The task is to find which of 12 crystals with the rock-salt structure has a shear modulus of 42.57 GPa, to within 3.00 GPa. We work through the candidates one by one. The calculations use PBE+D3 in CP2K. We already have the volume per atom for each candidate from earlier calculations. Here they are.

\begin{tabular}{lr}
\hline
candidate & volume per atom (Å³) \\
\hline
KCl & 32.6 \\
GaN & 9.7 \\
RbCl & 38.4 \\
CaO & 13.8 \\
LiCl & 16.5 \\
CdO & 13.6 \\
AgCl & 21.3 \\
BaO & 21.5 \\
NaCl & 22.9 \\
LaAs & 29.1 \\
LuS & 19.0 \\
AgI & 28.6 \\
\hline
\end{tabular}

For crystals with the rock-salt structure, earlier results show that the volume per atom and the shear modulus mostly move in opposite ways. So a larger volume per atom points to a lower shear modulus. I chose candidates with this in mind.

The first candidate is GaN. Its shear modulus comes out as 149.94 GPa.

Since the result is too high, we look for a larger volume per atom. KCl has 32.6 Å³. Its result is 9.13 GPa.

We draw a straight line through the last two results. It meets the target at a volume per atom of about 27.2 Å³. The nearest remaining crystal is AgI (28.6 Å³). Its result is 12.12 GPa.

Since the result is too low, we look for a smaller volume per atom. NaCl has 22.9 Å³. Its result is 15.31 GPa.

The result is below the target. The next candidate should have a smaller volume per atom. We choose LiCl, at 16.5 Å³. It gives 24.77 GPa.

That value is too low. We move to a smaller volume per atom and take CdO, whose volume per atom is 13.6 Å³. The result is 44.10 GPa.

That matches the target of 42.57 GPa within the tolerance. The search ends with this crystal.